## Finding a crystal with a given band gap among crystals that contain magnesium

We had 9 crystals that contain magnesium and wanted one with a band gap of 2.4 eV, give or take 0.1 eV. Each candidate took its own LDA calculation in GPAW, one after the other. Before any of this, the crystal structures had been relaxed with PBEsol. The table below gave the mean atomic mass of each candidate, known before the search started.

| candidate | mean atomic mass (u) |
|---|---|
| MgZnSe2 (P3m1) | 61.9 |
| Mg2Zn3PbTe6 (P3m1) | 101.5 |
| Mg4Ta2Se9 (P-3c1) | 78.0 |
| Mg2Zn3CdS6 (P31m) | 45.8 |
| Mg2ZrTiO6 (I4mm) | 28.4 |
| Mg2BrCl3 (P-6m2) | 39.1 |
| Mg2ScGa3O8 (R-3m) | 30.8 |
| MgTe2 (Pa-3) | 93.2 |
| Mg5Zn3Cd2Te10 (Pm) | 90.9 |

Earlier results for crystals that contain magnesium showed that those with a higher mean atomic mass mostly had a smaller band gap. We used that to guide the choice. First up was Mg2ScGa3O8. Its band gap was 3.2 eV. Since the result was above the target, we moved to a higher mean atomic mass and took MgZnSe2 (61.9 u), which gave 1.5 eV. A straight line through the last two results put the target at a mean atomic mass of about 45.4 u. Of the crystals left, Mg2Zn3CdS6 came nearest, with 45.8 u, and it gave 2.0 eV. That was too low, so the next crystal had a lower mean atomic mass. It was Mg2BrCl3, with 39.1 u, and it gave 2.4 eV. That matched 2.4 eV, which made this the crystal we had been after.